The search covers 11 crystals of three elements and seeks an estimated Vickers hardness of 3.0 GPa, within 0.5 GPa. Each step is one MACE-MPA-0+D3(BJ) calculation in MACE. The mean nearest-neighbour distance of each candidate is known from earlier calculations and listed below.

```
candidate	mean nearest-neighbour distance (Å)
Al4As3P (P-43m)	2.4032
In4AsP3 (Amm2)	2.5710
GaIn3As4 (Amm2)	2.5626
Ga4AsP3 (Amm2)	2.3688
Al5GaN6 (P31m)	1.8942
Al4AsP3 (Amm2)	2.3667
AlIn7N8 (Cm)	2.0778
AlGa2N3 (Imm2)	1.9080
SiSn3C4 (P-43m)	2.0192
GaIn4As5 (Imm2)	2.5794
Al2PN (P3m1)	2.0343
```

In earlier results for crystals of three elements, mean nearest-neighbour distances and estimated Vickers hardnesses mostly move in opposite directions. A larger mean nearest-neighbour distance thus suggests a lower estimated Vickers hardness. The search starts with Ga4AsP3, which gives 6.2 GPa. The value exceeds the target, so the choice moves to a larger mean nearest-neighbour distance. GaIn3As4 (2.5626 Å) gives 3.3 GPa. The search is over: this is the crystal sought. Total: two runs.